Goal: find the biaxial strain in the (0001) plane at which Si2GeC (P3m1) has a volume per atom of 16.048 Å³, give or take 0.040 Å³. Method: PET-OMAD-S in UPET. The runs are limited to the following settings: 0, +1, +2 and +3 %.

Run 1 at 0 % comes out at 15.588 Å³.

The value so far is too low. Since stretching a crystal usually gives it more volume, the next run goes to +2 %, which gives 16.055 Å³.

That is within the tolerance, so the search stops here.